**Protocol: selecting one of the point defects in crystals that contain scandium by its defect formation energy**

Which of 13 point defects in crystals that contain scandium has a defect formation energy of 12.8 eV, within 0.6 eV? I calculate the defect formation energy candidate by candidate with r2SCAN in VASP.

Known values of the outward shift of the neighbours, from earlier calculations, for each candidate:

```
candidate,crystal structure,defect,mean outward shift of neighbours (Å)
Sc4S3O3,R32,"O vacancy, cell of 29 atoms",0.18
Sc4InN5,R-3m,"Sc vacancy (site 2 of 2), cell of 29 atoms",0.16
Y3ScIn2N6,Pmmm,"N vacancy (next to 4 In and 2 Y), cell of 23 atoms",0.03
Sc3AlIn2N6,P4mm,"Sc vacancy (site 2 of 3), cell of 47 atoms",0.15
LaScAl2O6,Imm2,"Sc vacancy, cell of 39 atoms",0.24
Y2ScAlO6,R-3,"Al vacancy, cell of 39 atoms",0.15
ScAl3O6,Cm,"O vacancy (next to 1 Al and 2 Sc), cell of 29 atoms",-0.11
ScGaN2,R-3m,"Ga-on-Sc antisite, cell of 28 atoms",-0.05
Sc3Al4GaN8,Cm,"Al vacancy (site 1 of 4), cell of 31 atoms",0.54
Y2Sc3InN6,C2/m,"Sc vacancy (site 1 of 2), cell of 23 atoms",0.16
YSc2AlN4,C2/m,"Y-on-Al antisite, cell of 32 atoms",0.14
Sc5GaN6,Amm2,"N vacancy (site 5 of 6), cell of 23 atoms",0.07
ScInN2,R-3m,"Sc-on-In antisite, cell of 32 atoms",-0.03
```

I guide the choice by a trend seen in earlier results for point defects in crystals that contain scandium: those with a larger outward shift of the neighbours mostly have a higher defect formation energy. For the first candidate, the O vacancy in ScAl3O6, the result is 6.9 eV. The last value is too low. I continue with the N vacancy in Sc5GaN6, whose outward shift of the neighbours of 0.07 Å is larger, and get 3.1 eV. The result for the N vacancy in Sc5GaN6 moved away from the target, against the rule of thumb. The outward shift of the neighbours is clearly not all that counts. I continue the search. Since the result falls short of the target, I choose the Sc vacancy in LaScAl2O6, with a larger outward shift of the neighbours of 0.24 Å. It yields 12.5 eV. That matches the target of 12.8 eV within the tolerance, and I stop after three runs.